Finding the share of Te replaced by Se that gives TiSn3Te4S4 (C2/m) its wanted mean nearest-neighbour distance

For TiSn3Te4S4 (C2/m), we search for the share of Te replaced by Se that brings the mean nearest-neighbour distance to 2.601 Å, within 0.004 Å. Each run uses r2SCAN in VASP. Only the settings 0, 25, 50, 75 and 100 % are available for a run, and the search stays within them.

The first run, at 0 %, gives 2.646 Å.

The search starts at the end of the available range, but the value there is too high. As a result, every remaining candidate lies on one side, and 50 % comes next. It yields 2.599 Å.

This lies within the tolerance, so the search stops after two runs.